Which of 10 cadmium-doped crystals has a change in volume per atom of 1.01 %, within 0.20 %? The change in volume per atom is calculated with PBEsol in Quantum ESPRESSO, one candidate at a time. Earlier calculations give the distance to the site's neighbours of each candidate:

| candidate | crystal structure | defect | mean distance to neighbours (Å) |
|---|---|---|---|
| AlCu | R-3m | Cd-doped, cell of 32 atoms | 2.727 |
| CuCSN | P6_3mc | Cd-doped, cell of 32 atoms | 2.220 |
| AlGa2In3P6 | P3m1 | Cd-doped, cell of 36 atoms | 2.532 |
| Al3Ga2In3N8 | P3m1 | Cd-doped, cell of 48 atoms | 2.205 |
| YAgAu4 | F-43m | Cd-doped, cell of 24 atoms | 2.721 |
| InHgPt | P3m1 | Cd-doped, cell of 36 atoms | 2.817 |
| LiH2N | I-4 | Cd-doped, cell of 32 atoms | 2.297 |
| Sc5AlN6 | P2/m | Cd-doped, cell of 24 atoms | 2.358 |
| Sc2AlIn2N5 | R3m | Cd-doped, cell of 40 atoms | 2.297 |
| AlGaCu2O4 | P-3m1 | Cd-doped, cell of 32 atoms | 2.161 |

For cadmium-doped crystals, earlier results link a larger distance to the site's neighbours to a smaller change in volume per atom in most cases. The choice of the next candidate follows this trend.

The first candidate is Cd-doped Sc5AlN6, with a change in volume per atom of 1.44 %. The value is too high. With a larger distance to the site's neighbours of 2.532 Å, Cd-doped AlGa2In3P6 is next and gives 0.86 %. Its result meets the target of 1.01 % within the tolerance, and the search among the crystals ends.